**Setting the strain along [11-20] under uniaxial stress to get the target uniaxial stress for Ca3P2 (P-3m1)**

To see where the uniaxial stress of Ca3P2 (P-3m1) comes to 0.5 GPa within 0.1 GPa, I varied the strain along [11-20] under uniaxial stress and calculated each case with PBEsol in VASP. I can't choose the setting freely. The runs can be done at -2, -1, +1 and +2 % and at no other values.

I started at -1 % and got -0.3 GPa. The last result was too low, and since more stretching needs more tensile stress, +1 % was the sensible next setting. That run gave 0.2 GPa.

A linear estimate from the two latest runs gives about +2.2 %. The nearest available setting is +2 %, and there the result was 0.5 GPa. Close enough to the target, so I stopped here.